Using SevenNet-0 in SevenNet 0.13.0, we seek the biaxial strain in the (001) plane for which the volume per atom of Ge3SnO8 (C2/m) comes to 10.46 Å³, allowing a tolerance of 0.01 Å³. Because the runs could be performed only at -1, -0.5, 0, +0.5 and +1 %, the search for the wanted value is restricted to these settings.

The first run, at 0 %, gives 10.42 Å³.

The value so far was too low. Because stretching a crystal usually gives it more volume, the next run used +0.5 %, which gave 10.46 Å³.

The value is therefore acceptable, and the search concludes after two runs in total.